**Finding the biaxial strain in the plane normal to [001] that gives Cr2C (P-3m1) a chosen pressure**

For Cr2C (P-3m1), what biaxial strain in the plane normal to [001] gives a pressure of -14 GPa within 1 GPa? Calculations with PBEsol, done in the unnamed plane-wave code, will tell us. The calculations can only be run at the following settings: -1.09, +1, +1.52 and +4.27 %.

At +1 %, the starting point, the calculation yields -3 GPa. The result so far is too high. Since stretching a crystal lowers the pressure in it, the next setting should lie on the side that corrects this, so we ran +4.27 %, which gave -13 GPa. This result meets the target within the tolerance, so we stopped the search at this point.